To find at which strain along [001] under uniaxial stress the volume per atom of Si2GeSnC2 (Cm) comes to 14.922 Å³, within 0.006 Å³, we ran calculations with PBEsol in VASP 6.6.1. Runs are possible at -3, -2, -1 and 0 % and at no other setting.

Starting at -1 %, the calculation gives 14.999 Å³. So far the result is too high. It is known that stretching a crystal usually gives it more volume, and this points to -2 % as the next setting. That run gives 14.961 Å³.

A linear estimate from the last two runs puts the target at about -3.0 %. We run the nearest available setting, -3 %, and get 14.922 Å³. This meets the tolerance, and no further runs are needed.